The aim was to find the share of Ni replaced by Pt at which the Poisson's ratio of AlNi3 (Cu3Au type) reached 0.307, within 0.001. Calculations with PET-OMat-S in UPET were used. Runs were possible only at 0, 16.7, 50, 83.3 and 100 %.

Run 1 was made at 0 % and gave 0.304. Run 1, at the end of the range, fell short of the target. The search therefore continued on the one remaining side with 16.7 %, which gave 0.307. The result fell inside the tolerance, so no further runs were made. The search took two runs.